Maximum zone-centre phonon frequency without LO shift screening across crystals of space group Fm-3m that contain oxygen

Among 11 crystals of space group Fm-3m that contain oxygen, I searched for a maximum zone-centre phonon frequency without LO shift of 990.37 cm⁻¹ within 10.00 cm⁻¹, running PET-OMAD-S in UPET 0.3.1 for one candidate at a time.

Known mean nearest-neighbour distances from earlier calculations, per candidate:

```
candidate  mean nearest-neighbour distance (Å)
CuW2O6                                    2.00
Ba2ZrTiO6                                 2.17
Ba2ZnTeO6                                 2.19
Sr6HfO8                                   2.33
Sr6TiO8                                   2.27
Ba2HfTiO6                                 2.17
Ba2TiSnO6                                 2.16
Sr6ZrO8                                   2.34
K2TaAsO6                                  2.06
BaCaTi2O6                                 2.12
Zr3PbO4F6                                 2.18
```

For crystals of space group Fm-3m that contain oxygen, previous results show a trend: larger mean nearest-neighbour distance, mostly lower maximum zone-centre phonon frequency without LO shift. The choice of candidates follows it.

Starting with Ba2TiSnO6, the maximum zone-centre phonon frequency without LO shift comes out as 736.10 cm⁻¹. The result is too low. CuW2O6, whose mean nearest-neighbour distance is 2.00 Å and so smaller, gives 990.60 cm⁻¹. This crystal meets the target within the tolerance. Total: two runs.